I want to know at which biaxial strain in the (0001) plane the band gap of AlB2PN2 (P3m1) comes to 0.42 eV, within 0.03 eV. To find out, I run BLYP calculations in SIESTA 5.4.2. The settings at which I am able to carry out runs are -3, -2, -1 and 0 %.

My first run is at -2 %. The result is 0.23 eV. Since the result lies below the target and one run says nothing about the direction, I add a run at -3 %, which gives 0.00 eV. Fitting a straight line through the two latest runs, I estimate -1.2 %. At -1 %, the closest setting available, the value is 0.42 eV. With this I have reached 0.42 eV within the tolerance, after three runs in all.

Here, in the order in which I made them, are all the runs discussed so far.

| strain (%) | band gap (eV) |
|---|---|
| -2 | 0.23 |
| -3 | 0.00 |
| -1 | 0.42 |